Finding a crystal with a given formation energy among crystals that contain germanium

Which of 12 crystals that contain germanium has a formation energy of -1.86 eV/atom, within 0.08 eV/atom? We calculate the formation energy for one candidate at a time, with PBE+U in VASP. The mean atomic mass of every candidate is already known. The table lists it.

```
candidate           mean atomic mass (u)
Eu3SiGe (Cmmm)                    111.32
FeAg5Ge2O8 (C2)                    54.28
EuPt4Ge12 (Im-3)                  106.11
Ba3CoGe5O14 (P321)                 46.00
LiVGeO4 (Cmcm)                     27.79
GdPt2Ge (Pnma)                    155.01
ZnNiGe2O6 (C2/c)                   36.53
Ba3Co2Ge4O14 (C2)                  45.41
Li2Gd2SiGe (Pmmn)                  71.52
Ca8MnGe2O14 (Imm2)                 29.79
LiMnGe2O6 (C222)                   30.31
CoAgGe2O6 (C2/c)                   40.81
```

Earlier data on crystals that contain germanium show a trend. Those with a higher mean atomic mass mostly also have a higher formation energy. We let this trend guide the search.

First we calculate LiVGeO4. We get -2.37 eV/atom.

The result lies below the target. The next candidate needs a higher mean atomic mass. We take FeAg5Ge2O8 (54.28 u) and get -1.13 eV/atom.

We draw a straight line through the last two points. It predicts the target near a mean atomic mass of 38.69 u. The closest remaining candidate is CoAgGe2O6 (40.81 u). Its result is -1.57 eV/atom.

Fit a straight line to the last two results. The target sits at a mean atomic mass of about 31.93 u. LiMnGe2O6, with 30.31 u, is the best match left and yields -2.07 eV/atom.

A straight line through the last two results puts the target at a mean atomic mass of about 34.72 u. ZnNiGe2O6 comes nearest among those left, with 36.53 u. It gives -1.88 eV/atom.

This crystal meets the target. No further calculation is needed.